### Mean nearest-neighbour distance of LaTiO3 (cubic perovskite) as a function of biaxial strain in the (001) plane

The aim is the biaxial strain in the (001) plane giving LaTiO3 (cubic perovskite) a mean nearest-neighbour distance of 2.127 Å, within 0.003 Å, found by optB88-vdW calculations in VASP 6.6.1. The runs are restricted to -2.4, -1.2, 0, +1.2 and +2.4 %.

A first calculation at -1.2 % yields 2.120 Å. The result is too low, and because stretching a crystal usually moves its atoms apart, the correction points toward +1.2 %. The run there gives 2.139 Å. A straight line through the last two runs reaches the target at about -0.3 %, and the nearest available setting, 0 %, gives 2.137 Å. The target of 2.127 Å falls between the results of the neighbouring settings -1.2 % and 0 %, and the search ends without a setting that meets it. Linear interpolation suggests about -0.7 %. Of the two, -1.2 % is closer, with 2.120 Å.